Calculations with rev-vdW-DF2 in Quantum ESPRESSO were used to find the pressure that brought the change in volume per atom of AlB2N3 (C2/m) to -2.86 %, within 0.20 %. Runs were possible only at 0.5, 1, 1.5 and 2 GPa.

A first calculation at 2 GPa gave -5.06 %. The result of the first run, made at an end of the range of settings, was too low. That left only the settings on one side. 1 GPa was tried next and gave -2.79 %. The result lay within the tolerance, so the search stopped there. Interpolating between runs, exactly -2.86 % would have been reached at about 1.031 GPa.